## Searching among crystals that contain lutetium for a chosen shear modulus

The task is to find, among 15 crystals that contain lutetium, one whose shear modulus equals 21.29 GPa to within 2.00 GPa. Candidates are calculated one after another with PBE, using the unnamed plane-wave code.

For each candidate, the formation energy is already known from previous calculations:

| candidate | structure | formation energy (eV/atom) |
|---|---|---|
| LuGaO3 | R3c | -2.6040 |
| Lu2AlGaO6 | R3 | -2.8971 |
| LuYTa2O8 | C2 | -3.2294 |
| Lu4SeS3 | Pm-3m | -1.7245 |
| Lu3InS4 | Pm-3m | -1.4325 |
| LuSc3Au4Sn4 | P-43m | -0.7725 |
| GdLuIn2 | Heusler | -0.4362 |
| LuYAl2O6 | Imm2 | -3.2401 |
| LuYSe2F2 | R-3m | -2.8232 |
| LuB3O6 | C2 | -2.7141 |
| Lu2TaNbO8 | P2 | -3.1590 |
| Lu3ScS4 | Pm-3m | -1.8363 |
| LuScAl2O6 | P2_1/c | -3.0487 |
| LuAuSn | half-Heusler | -0.7875 |
| Lu3ScAu4Sn4 | P-43m | -0.7801 |

The choice of candidates is guided by a trend seen in earlier results for crystals that contain lutetium, in which a higher formation energy is mostly accompanied by a lower shear modulus.

The first calculation, for LuYSe2F2, yields 30.80 GPa.

The result exceeds the target, and the search turns to a higher formation energy. The choice is LuGaO3, at -2.6040 eV/atom, which yields 63.57 GPa.

Despite its formation energy, LuGaO3 leaves the value further from the target than before. The guide is imperfect, and the search goes on from here. Since the value is too high, the next candidate should have a higher formation energy. GdLuIn2, with -0.4362 eV/atom, gives 20.76 GPa.

GdLuIn2, with 20.76 GPa, is the crystal sought, found after three runs.